Here we have 10 point defects in crystals that contain scandium. We want one whose substitution energy is 1.97 eV, give or take 0.20 eV. The runs use MACE-MPA-0 in MACE, one candidate at a time.

The change in volume per atom of every candidate is known from earlier calculations. Here they are.

| candidate | crystal structure | defect | change in volume (%) |
|---|---|---|---|
| MgSc2S4 | spinel | Pb-doped, cell of 28 atoms | 2.52 |
| LaY2ScO6 | R3 | Ca-doped, cell of 30 atoms | 0.67 |
| Sc3Ga2InN6 | Cm | Hg-doped, cell of 48 atoms | 0.62 |
| BaScGeH | P-6m2 | Cs-doped, cell of 32 atoms | 1.81 |
| LuScSi2O7 | C2 | N-doped, cell of 33 atoms | 0.57 |
| La2ScInO6 | P2_1/c | Pb-doped, cell of 40 atoms | 1.90 |
| Sc2GaIn2N5 | R3m | C-doped, cell of 40 atoms | 0.56 |
| ScB2 | P6/mmm | W-doped, cell of 24 atoms | −2.60 |
| ScTaN2 | P6_3/mmc | P-doped, cell of 32 atoms | 2.69 |
| ScTaC2 | R-3m | O-doped, cell of 28 atoms | −0.25 |

For point defects in crystals that contain scandium, earlier results link change in volume per atom and substitution energy. Where the change in volume per atom is larger, the substitution energy is mostly higher too. This helps us pick candidates.

We start with O-doped ScTaC2. The result is −3.76 eV. This is too low. So we pick a crystal with a larger change in volume per atom: P-doped ScTaN2, with 2.69 %. It gives 3.58 eV. The straight line through the last two results reaches the target at a change in volume per atom of about 2.05 %, and Pb-doped La2ScInO6 (1.90 %) is closest among those left. It gives 2.45 eV. A linear estimate through the two most recent results gives a change in volume per atom of about 1.56 %. Of the candidates still available, Cs-doped BaScGeH lies nearest at 1.81 %, and its result is 2.03 eV. This is the crystal we want. It took four runs to find it.